We search 10 crystals that contain vanadium for a density of states near the Fermi level of 0.42 states/eV per atom. The tolerance is 0.02 states/eV per atom. Candidates are calculated one after the other with PBEsol in SIESTA.

The mean atomic mass is known for every candidate. It is listed below.

| candidate | structure | mean atomic mass (u) |
|---|---|---|
| Nb2V2CN3 | Cmmm | 43 |
| V3WAs4 | P-3m1 | 80 |
| VCd2Ge | P4/mmm | 87 |
| Hf2VPtSi4 | Pm | 89 |
| BaVS3 | P6_3/mmc | 57 |
| Zr2V2C3N | R-3m | 42 |
| V3Au | Pm-3n | 87 |
| VNiPt | C2/c | 102 |
| VSiC2 | P3m1 | 26 |
| VSiC2 | P6_3mc | 26 |

Earlier results for crystals that contain vanadium show that a higher mean atomic mass mostly goes with a higher density of states near the Fermi level. This guides the choice. We start with VNiPt. It gives 0.78 states/eV per atom. Since the value is too high, we try V3WAs4. Its mean atomic mass of 80 u is lower. The result is 0.53 states/eV per atom. Too high, so a crystal with a lower mean atomic mass is tried: BaVS3, at 57 u, which gives 0.72 states/eV per atom. Against expectation, BaVS3 moved the result away from the target. Mean atomic mass is only part of the picture. The search continues. Since the value is too high, we try Zr2V2C3N. Its mean atomic mass of 42 u is lower. The result is 0.53 states/eV per atom. Too high, so a crystal with a lower mean atomic mass is tried: VSiC2 (P3m1), at 26 u, which gives 0.41 states/eV per atom. The result is close enough to 0.42 states/eV per atom, so this is the crystal looked for.